Which of the crystals of three elements has the wanted minimum direct gap

Task: among 11 crystals of three elements, find one with a minimum direct gap of 4.493 eV, within 0.200 eV. Each candidate is calculated in turn with r2SCAN in the unnamed plane-wave code.

We already have the formation energy of each candidate from earlier calculations. They are listed below.

| candidate | formation energy (eV/atom) |
|---|---|
| MgHg4S5 (I-4m2) | -0.511 |
| GaPO4 (I-4) | -2.306 |
| In2BAs3 (Imm2) | -0.109 |
| In3BN4 (P3m1) | 0.104 |
| ZrHfO4 (P4/mmm) | -3.705 |
| MgCd3O4 (Cm) | -1.575 |
| TaAgO3 (Fd-3m) | -2.173 |
| BeSO4 (I-4) | -1.987 |
| ZrWO5 (Amm2) | -2.777 |
| HfSnS4 (P2_1/m) | -0.989 |
| CdCN2 (R-3m) | -0.048 |

The rule for crystals of three elements is simple. A higher formation energy mostly comes with a smaller minimum direct gap. So formation energy guides the search.

Start with GaPO4. The result is 5.839 eV. That is too high. So a crystal with a higher formation energy is next: MgCd3O4, with -1.575 eV/atom. It gives 0.735 eV. The last two results give a straight line. The target lies at a formation energy of about -2.113 eV/atom. Of the candidates left, TaAgO3 is closest (-2.173 eV/atom). It gives 1.960 eV. Step back over the results. The rule and the values so far bound the formation energy from -2.306 eV/atom to -2.173 eV/atom. No untried candidate fits inside these bounds. Best value reached: 5.839 eV, for GaPO4. Runs made in total: three runs.